We want the thickness of a film with (11-20) faces at which MgZnCdO3 (P3m1) has an ionisation energy of 5.106 eV, within 0.010 eV. To find it, runs are made with PBE in Quantum ESPRESSO. Runs are possible at 4.7, 6.3, 7.9 and 9.4 Å and at no other settings.

We begin at 6.3 Å, which gives 5.175 eV.

The value is too high. A single run cannot tell us in which direction to move, so we try 7.9 Å next, which gives 5.167 eV.

We are closer but not yet there. A run further on, at 9.4 Å, yields 5.107 eV.

Since this is close enough to 5.106 eV, the search ends at this point.